For BaMgSe2 (R-3m), the pressure was sought at which the mean nearest-neighbour distance equalled 2.9307 Å to within 0.0050 Å. The runs used MACE-MPA-0 in MACE 0.3.16. The set of settings at which runs could be made was restricted to 0, 2, 4 and 6 GPa.

The search began at 0 GPa, which gave 2.9696 Å. The current value was too high, and pressure usually brings the atoms closer together. Accordingly, 2 GPa was chosen as the next setting. Its run gave 2.9300 Å. This met the tolerance, and no further runs were needed. In total, two runs were made.